Volume per atom of Ti3Cu5Mo2 (P3m1) as a function of pressure

For Ti3Cu5Mo2 (P3m1), the volume per atom should be 14.14 Å³, within 0.09 Å³. Which pressure gives this? PET-OMat-S calculations in UPET 0.3.1 are used to find out. We can run the calculation at 0, 5, 10 and 15 GPa only.

At 0 GPa, the first run gives 14.35 Å³. The result is too high. Recall that pressure lowers the volume per atom. We therefore try 10 GPa and get 13.49 Å³. The results at 0 GPa and 10 GPa bracket the target. The next run is at 5 GPa, which lies in between. It gives 13.89 Å³. The results for 0 GPa and 5 GPa bracket 14.14 Å³. Both miss the tolerance. We report 0 GPa as the closest, with 14.35 Å³. A straight line through the two results gives about 2.3 GPa for the target.